Searching among crystals that contain cadmium for a chosen effective hole mass

Which of 16 crystals that contain cadmium has an effective hole mass of 1.62 mₑ, within 0.05 mₑ? We answer this by calculating candidates one by one with PBE+D3(BJ) in CP2K 2026.2.

The following table gives the band gap of the candidates, as found in earlier calculations.

| candidate | structure | band gap (eV) |
|---|---|---|
| CdCu2SiSe4 | I-4 | 0.38 |
| Cd5TeSe2S2 | I-4m2 | 0.48 |
| Zn4CdTe2S3 | R3m | 0.33 |
| Li2CdGeO4 | C2/m | 1.85 |
| Cd2SeSO8 | Amm2 | 2.01 |
| CdSe | wurtzite | 0.59 |
| Cs2CdPbBr6 | Fm-3m | 1.72 |
| Zn3CdTe2Se2 | Cmm2 | 0.76 |
| CdH2O2 | P-3m1 | 1.63 |
| Zn3CdTeSe2S | Cmm2 | 0.87 |
| Cd6SeS5 | P-4m2 | 0.93 |
| CdAg2SiSe4 | I-4 | 0.62 |
| MgZn2Cd2Te5 | R3m | 0.78 |
| MgZn3CdO5 | Cm | 0.72 |
| Cd6Te3Se2S | Cm | 0.48 |
| Cd3HgSe2S2 | Pmm2 | 0.31 |

Earlier results help here. Among crystals that contain cadmium, those whose band gap is larger mostly have an effective hole mass that is larger, and this guides the choice.

The first candidate is Cd5TeSe2S2, and its effective hole mass comes out as 0.19 mₑ. That falls short, so a crystal with a larger band gap is next. For Cd2SeSO8, with a band gap of 2.01 eV, we find 1.63 mₑ. This is the crystal that was sought, so the search ends here.